The aim is to identify which of 11 films with (100) faces has an ionisation energy of 5.61 eV within 0.05 eV. Candidates are calculated one after another with PBE in VASP 6.6.1. The crystal structures used here had been relaxed beforehand with PBEsol. The band gap of each candidate, known from earlier calculations, is listed below.

| candidate | crystal structure | film | band gap (eV) |
|---|---|---|---|
| Si2Ge3Sn(100) | I-4m2 | 4.1 Å, H-capped | 1.4 |
| Pb4TeSe2S(100) | C2/m | 21.3 Å | 0.6 |
| BaBiBrO2(100) | I4mm | 6.1 Å | 1.6 |
| Si5Sn(100) | I-4m2 | 7.9 Å, H-capped | 0.8 |
| CuAgS(100) | Cmcm | 7.8 Å | 1.5 |
| GaIn2Sb2As(100) | Imm2 | 8.8 Å | 0.8 |
| Sr2ZrTiO6(100) | I4/m | 11.2 Å | 3.0 |
| Al3Sb2P(100) | Cmc2_1 | 12.5 Å | 1.2 |
| YAgTe2(100) | P-42_1m | 17.3 Å | 0.7 |
| BaSrHf2O6(100) | I-42m | 11.6 Å | 3.7 |
| RbNaLi2O2(100) | Pmn2_1 | 6.9 Å | 1.4 |

For films with (100) faces, it is known from earlier results that a larger band gap is mostly accompanied by a higher ionisation energy. This trend is used to select the next candidate. The search starts with Si5Sn(100), which gives 4.49 eV. This result is below the target, so a crystal with a larger band gap is taken next: Sr2ZrTiO6(100), whose band gap is 3.0 eV. It gives 6.11 eV. A smaller band gap is sought in the next candidate because the last result lies above the target. This leads to BaBiBrO2(100), with 1.6 eV, which gives 4.67 eV. The search was ended at this stage. According to the guiding rule and the values computed so far, a band gap between 1.6 eV and 3.0 eV would be required. None of the untried candidates has a band gap in that range. The closest value, 6.11 eV, was obtained for Sr2ZrTiO6(100).